Target minimum direct gap search in crystals of space group Pm that contain tin

Which of 10 crystals of space group Pm that contain tin has a minimum direct gap of 0.36 eV, within 0.06 eV? The minimum direct gap is calculated with PBE in VASP, one candidate at a time. From earlier calculations, each candidate has a known volume per atom:

| candidate | volume per atom (Å³) |
|---|---|
| Si5GeSn2 | 24.29 |
| Si7SnC8 | 11.16 |
| Si3GeSnPbN8 | 12.90 |
| Si5Ge6Sn | 23.09 |
| Si2GeSnO8 | 9.54 |
| ZrSi2Ge2SnN8 | 13.40 |
| GeSnTe2 | 31.39 |
| ZrSiGe3SnN8 | 13.76 |
| ZnCdSn2O4 | 16.86 |
| Sn2Pb2Te2SeS | 30.99 |

Among crystals of space group Pm that contain tin, earlier results show that a larger volume per atom mostly goes with a smaller minimum direct gap, and the choice follows this.

Starting with Sn2Pb2Te2SeS gives 0.28 eV. Too low. Turning to a smaller volume per atom, the next candidate is Si5GeSn2 (24.29 Å³), which gives 0.41 eV. This crystal is the one sought, matching 0.36 eV. The search ends after two runs.